### Tuning YAlO3 (R32) to a set band gap through the pressure

Target: a band gap of 4.193 eV for YAlO3 (R32), within 0.006 eV. The pressure is varied. Runs use PBE in the unnamed plane-wave code. Runs are available only at 0, 2, 4, 6 and 8 GPa.

At 0 GPa, the first run gives 4.138 eV. First run: extreme setting, value too low. Remaining settings lie on one side. Run at 2 GPa gives 4.176 eV. The value moved the right way, not far enough. Going on to 4 GPa gives 4.207 eV. Neither 2 GPa nor 4 GPa gives a result within the tolerance, though 4.193 eV lies between the two. The best available is 4 GPa, which gives 4.207 eV. Interpolating linearly gives about 3.1 GPa for the target.